**Progress on adjusting strain along [100] under uniaxial stress to bring the volume per atom of SiO2 (C2) to a target value**

We want to find the strain along [100] under uniaxial stress at which the volume per atom of SiO2 (C2) comes to 17.70 Å³, to within 0.02 Å³, using PET-OMat-S calculations in UPET 0.3.1. Only the settings -2, -1, 0, +1 and +2 % are available for runs.

At 0 %, the starting point, the result is 17.51 Å³. Our current value was too low. Physics helps here: stretching a crystal usually gives it more volume. That fixes the side of the next setting, +1 %, and the run there gave 17.60 Å³. Drawing a straight line through the last two results puts the target at roughly +2.1 %. The next run was therefore at +2 %, the nearest available setting, and gives 17.70 Å³. That meets the target of 17.70 Å³ within the tolerance, which ends the search after three runs.